### Finding the pressure at which ScAlN2 (R3m) reaches a given mean nearest-neighbour distance

We searched for the pressure that brings the mean nearest-neighbour distance of ScAlN2 (R3m) to 1.949 Å within 0.003 Å, using PBEsol in GPAW 26.7.0. The possible settings are 0, 4, 8 and 16 GPa, and no others.

A first calculation at 16 GPa yields 1.900 Å.

With the value too low and given that pressure usually brings the atoms closer together, the search continues at 4 GPa: 1.936 Å.

A straight line through the last two runs reaches the target near −0.3 GPa. The nearest available setting, 0 GPa, gives 1.950 Å.

The result is within tolerance, which ends the search after three runs.